Goal: find, among 11 crystals that contain bismuth, a crystal whose mean nearest-neighbour distance is 2.663 Å give or take 0.040 Å. Method: LDA, code: GPAW, one crystal per run. We have the mean atomic mass for all candidates in hand. Here it is.

| candidate | mean atomic mass (u) |
|---|---|
| BiSbTeSe2 (R3m) | 123 |
| Al2BiP (R-3m) | 73 |
| AlBiO3 (R-3c) | 57 |
| Mg2BiBr (R3m) | 84 |
| LaBi3 (Cu3Au type) | 191 |
| NbBiSe4 (P-6m2) | 103 |
| GeBiSbS4 (I-4m2) | 76 |
| YNiBi (half-Heusler) | 119 |
| GaBiTeO6 (P312) | 56 |
| LuIn2Bi2As (P-6m2) | 150 |
| KBiS2 (R-3m) | 78 |

To pick candidates we lean on earlier results for crystals that contain bismuth: those with a higher mean atomic mass mostly have a larger mean nearest-neighbour distance. We begin with NbBiSe4 and obtain 2.723 Å. To bring the value down we choose a lower mean atomic mass: Mg2BiBr has 84 u and gives 2.746 Å. This goes against our rule of thumb: Mg2BiBr took us away from the target. So the mean atomic mass is only a rough guide, and the search goes on. To bring the value down we choose a lower mean atomic mass: GeBiSbS4 has 76 u and gives 2.656 Å. That is within the tolerance, so this is the crystal we were looking for.